Finding the biaxial strain in the (0001) plane that gives Ta4NbC5 (R-3m) a target volume per atom

At what biaxial strain in the (0001) plane does Ta4NbC5 (R-3m) reach a volume per atom of 11.26 Å³, to within 0.02 Å³? To find out, we run LDA calculations in VASP 6.6.1 at several settings. The settings available for a run are 0, +1, +2 and +3 %, and nothing in between.

Our first setting is 0 %, which gives 10.84 Å³.

So far the value is too low, and stretching a crystal usually gives it more volume. That points to +1 % as the next setting, and it gives 10.97 Å³.

A straight line through the last two runs reaches the target at about +3.2 %. The nearest available setting is +3 %, which gives 11.25 Å³.

This is within the tolerance of the target, so the search stops here.